Among 10 crystals that contain sulfur, the workflow seeks one with a band gap within 0.040 eV of 0.849 eV, calculating the band gap with LDA in GPAW 26.7.0 for one candidate at a time.

The formation energy of every candidate is known from earlier calculations and is listed below.

```
candidate,structure,formation energy (eV/atom)
CoAsS,P2_13,-0.674
Al2Si2TeS,P2/m,-0.424
Al2SeS,P-3m1,-0.812
LuAlGa2S6,R3,-1.127
CdHg3Pb2Se3S3,P31m,-0.309
Ga2In2Se3S,P3m1,-0.526
ZnHgS2,R-3m,-0.380
GaS,I4/mcm,-0.561
Cd6Te3SeS2,Cm,-0.477
Al3CuAs2S2,P-4m2,-0.669
```

For crystals that contain sulfur, the band gap is mostly smaller where the formation energy is higher, according to earlier results. The next candidate is chosen on this basis.

The search starts with CdHg3Pb2Se3S3, whose band gap comes out as 0.000 eV. The result lies below the target, so the search moves to a lower formation energy. Al2SeS, at −0.812 eV/atom, gives 1.060 eV. Linear estimate: formation energy of about −0.712 eV/atom. Nearest remaining candidate: CoAsS (−0.674 eV/atom), giving 0.863 eV. This is the crystal being looked for. The search ends after three runs.